The question addressed here is the biaxial strain in the (0001) plane needed for the volume per atom of Ni3Pd3Si2Ge (P-6) to reach 13.153 Å³ within 0.006 Å³. It is answered by SevenNet-l3i5 calculations run in SevenNet 0.13.0. Calculations are available only at 0, +0.5, +1 and +1.5 %.

Beginning at 0 %, the calculation returns 13.109 Å³.
So far the value is too low. It is known that stretching a crystal usually gives it more volume. The next run accordingly used +1 % and obtained 13.172 Å³.
A straight line through the previous two results crosses the target at about +0.70 %. Taking the nearest available setting, +0.5 %, yields 13.141 Å³.
Between +0.5 % and +1 % no further setting is available, and neither of their results lies within the tolerance of the target value. The target, 13.153 Å³, would be reached at about +0.69 % on a straight line between them. The closest result is that of +0.5 %, 13.141 Å³.